The lattice parameter a of Cu2PbPN (P4/mmm) as a function of pressure

Using WC in SIESTA 5.4.2, I searched for the pressure that brings the lattice parameter a of Cu2PbPN (P4/mmm) to 3.865 Å, within 0.002 Å. Runs can be done at 0, 2, 4 and 6 GPa and at no other setting.

The first run, at 0 GPa, gave 3.880 Å. At this point the result was too high. It is known that pressure usually shortens the lattice parameters, and that told me which side to search on. The next setting was 4 GPa, with a result of 3.850 Å. A linear estimate from the last two runs points to about 2.0 GPa. I used 2 GPa, the closest available setting, and it gave 3.865 Å. Since this lies within the tolerance, no further runs were needed. The search took three runs in total.